Tuning the density of WTe2 (P6_3/mmc) through the strain along [1-100] under uniaxial stress

To find the strain along [1-100] under uniaxial stress at which WTe2 (P6_3/mmc) attains a density of 9.09 g/cm³, within 0.01 g/cm³, we performed a series of rVV10 calculations with the unnamed code. Since runs are possible only at -0.75, 0, +0.75 and +1.5 %, the answer is restricted to these values.

We began at 0 %, where the calculation yields 9.13 g/cm³. It is known that stretching a crystal usually lowers its density. As the current result was too high, this pointed to +1.5 % as the next setting, and the run there gave 9.05 g/cm³. A straight line through the last two results reaches the target at about +0.75 %. The nearest available setting is +0.75 %, which gives 9.09 g/cm³. The result is thus within the tolerance, and the search concluded after three runs in total.